How the biaxial strain in the (001) plane sets the density of Mg3Zn3Se5S (Cm)

For Mg3Zn3Se5S (Cm), we look for the biaxial strain in the (001) plane that brings the density to 4.082 g/cm³, allowing a tolerance of 0.005 g/cm³. Each run is an LDA calculation in SIESTA. Calculations can be run only at the settings 0, +0.75, +1.5 and +2.25 %.

We start with +2.25 % and obtain 4.008 g/cm³. The result is too low. Physics helps with the next choice here: stretching a crystal usually lowers its density. Following this, we move to +1.5 %, which gives 4.043 g/cm³. Fitting a straight line to the last two points, we expect the target at roughly +0.66 %. The closest available choice, +0.75 %, yields 4.079 g/cm³. This meets the target: at +0.75 % the value is 4.079 g/cm³, against the target of 4.082 g/cm³. The search took three runs.